Goal: the biaxial strain in the (001) plane where Al3Ga3AsN5 (Cm)'s volume per atom comes to 12.96 Å³, within 0.02 Å³. Calculations are done with MACE-MPA-0 in MACE 0.3.16. Runs are possible only at -1, 0, +1 and +2 %.

The first run is at 0 %. It gives 12.80 Å³. So far the value is too low. Since stretching a crystal usually gives it more volume, we move to +2 %. The result is 13.09 Å³. A straight line through the last two runs reaches the target at about +1.1 %. The nearest available setting is +1 %. It gives 12.95 Å³. That is close enough. The search took three runs.